# Biaxial strain in the (111) plane required for a target minimum direct gap of BaTiO3 (cubic perovskite)

Calculations with PBE in GPAW determine the biaxial strain in the (111) plane at which the minimum direct gap of BaTiO3 (cubic perovskite) comes to 1.869 eV, within 0.007 eV. The accessible settings are limited to -3, -2, -1 and 0 %.

The first run, at 0 %, gives 1.897 eV. With the first run at an extreme setting giving too high a value, the search can continue on one side only. It continues with −2 %, which gives 1.819 eV. A linear estimate from the last two runs puts the target near −0.7 %. The closest setting available is −1 %, which gives 1.864 eV. The result is within the tolerance, so the search stops here, after three runs.